### The pressure needed for a chosen Young's modulus in Mo (bcc)

Target: a Young's modulus of 347.00 GPa for Mo (bcc), with a tolerance of 2.00 GPa. We vary the pressure and calculate each case with PBEsol in VASP 6.6.1. The available runs are at 0, 2.5, 5 and 7.5 GPa only.

At 0 GPa the result is 326.34 GPa. The first run used a setting at the end of the range. Its result was too low. Only settings on one side remain. The next run uses 5 GPa. It gives 343.51 GPa. We moved toward the target but not far enough. The next run, at 7.5 GPa, gives 351.75 GPa. The target 347.00 GPa falls between the results for 5 GPa and 7.5 GPa, which sit next to each other in the list of settings. Both miss the tolerance. The best we can do is 5 GPa, with 343.51 GPa. Interpolating linearly, the target would be hit at about 6.1 GPa.